A search among crystals of space group R3 for a given minimum direct gap

We searched among 9 crystals of space group R3 for one with a minimum direct gap of 2.708 eV, within 0.100 eV, calculating the minimum direct gap with PBE in VASP for one candidate at a time. Values of the volume per atom for all candidates are available from earlier calculations and are listed below.

```
candidate   volume per atom (Å³)
YScAlBiO6                 12.748
Li2SnTeO6                 10.760
Nb2PbO6                   14.260
Ga2InP3                   22.633
LaSc2AlO6                 12.276
CaSc2ZrO6                 12.809
Na2TaNbSe6                25.205
HfAg2WS6                  20.557
Sc3Ga3WO12                11.220
```

The choice of candidates was guided by earlier results for crystals of space group R3, in which a larger volume per atom mostly goes together with a smaller minimum direct gap.

We began with CaSc2ZrO6, for which the calculation yields 4.367 eV.

The value exceeds the target, and we therefore selected HfAg2WS6, whose volume per atom of 20.557 Å³ is larger. Its calculation gives 0.592 eV.

The value falls short of the target, and we therefore selected Nb2PbO6, whose volume per atom of 14.260 Å³ is smaller. Its calculation gives 2.786 eV.

Its value matches the target of 2.708 eV within the tolerance, so this is the crystal that was sought.